To find a crystal among 9 crystals of four elements with a maximum zone-centre phonon frequency without LO shift of 713.23 cm⁻¹, within 20.00 cm⁻¹, the candidates were calculated one by one with PET-OMAD-S, using UPET 0.3.1.

Earlier calculations had provided the volume per atom for every candidate. These values are given in the following table.

| candidate | volume per atom (Å³) |
|---|---|
| AlIn3Sb2As2 (Pm) | 29.9 |
| Hf3TiCN3 (P4mm) | 11.2 |
| K4ZnSbAs (R3m) | 38.5 |
| SrCaCd4P4 (C2/m) | 22.4 |
| CdPb2TeSe2 (Immm) | 27.7 |
| AlGaSbAs (I2_12_12_1) | 25.6 |
| KTeCN (Pbcm) | 25.2 |
| Sn5Pb5Te4S6 (Cm) | 27.9 |
| Ga3InSbP3 (Pmm2) | 23.2 |

In selecting candidates, I relied on the trend found earlier for crystals of four elements: those with a larger volume per atom mostly showed a lower maximum zone-centre phonon frequency without LO shift.

1. The first candidate was KTeCN, whose maximum zone-centre phonon frequency without LO shift came out as 2046.77 cm⁻¹.
2. The result was too high. A candidate with a larger volume per atom was therefore chosen, K4ZnSbAs at 38.5 Å³, and it gave 309.85 cm⁻¹.
3. This was too low, so a crystal with a smaller volume per atom was tried next: AlIn3Sb2As2, with a volume per atom of 29.9 Å³. It gave 325.51 cm⁻¹.
4. To bring the value up, the search moved to a smaller volume per atom: AlGaSbAs, with 25.6 Å³, gave 343.95 cm⁻¹.

The closest value obtained was 343.95 cm⁻¹, for AlGaSbAs. The results up to that point, read together with the rule used to choose candidates, indicated that the wanted crystal would have a volume per atom between 25.2 Å³ and 25.6 Å³. Because no remaining candidate had a volume per atom within that range, the search was concluded after four runs without a match.